Finding the biaxial strain in the (0001) plane that gives In2Se2S (P-3m1) the strain normal to the plane I want

To find the biaxial strain in the (0001) plane at which In2Se2S (P-3m1) has a strain normal to the plane of -1.80 % (within 0.10 %), I ran a series of PET-OMat-S+D3(BJ) calculations with UPET. Runs are only possible at -2, -1, +1 and +2 %, so the answer has to come from one of those settings.

The search begins at -1 %, which gives 0.67 %. The value so far is too high, and since a crystal that is stretched in a plane usually gets thinner across it, the next setting to try is +1 %, which gives -0.81 %.

A straight line through the last two runs reaches the target at about +2.3 %. The nearest available setting is +2 %, which gives -1.78 %. That is within the tolerance of the target, so the search stops here.